### The formation energy across crystals of space group P-31m and the search for a desired value

To identify, among 13 crystals of space group P-31m, a crystal with a formation energy of -0.5163 eV/atom to within 0.0600 eV/atom, PBEsol calculations in GPAW are carried out for one candidate after another.

The table below lists the mean nearest-neighbour distance of each candidate, taken from calculations carried out previously.

```
candidate    mean nearest-neighbour distance (Å)
Zr10AlSnPb6                               2.8967
CdPbSb4O12                                2.0467
Nb6C5S                                    2.2269
Zr10AlGaSn6                               2.8432
V2N                                       1.9771
PbSb2O6                                   2.0625
CaSb2O6                                   2.0405
Nb6C5N                                    2.2105
MgSn2Br6                                  2.7534
Zr10ZnCdPb6                               2.8811
CuAuSn2                                   2.6872
CaPbSb4O12                                2.0506
BaW2O6                                    2.0480
```

In earlier results for crystals of space group P-31m, the mean nearest-neighbour distances and formation energies have mostly risen together, a larger mean nearest-neighbour distance usually meaning a higher formation energy. The selection follows this pattern.

First in line is PbSb2O6, with a calculated formation energy of -1.4769 eV/atom. To raise the result, a candidate with a larger mean nearest-neighbour distance is needed, and CuAuSn2 (2.6872 Å) is calculated next, giving -0.1469 eV/atom. The next candidate, Nb6C5S, has a smaller mean nearest-neighbour distance, namely 2.2269 Å, since the last result was too high. Its value is -0.5451 eV/atom. As the value lies within the tolerance of the target, this crystal is the one sought, found after three runs.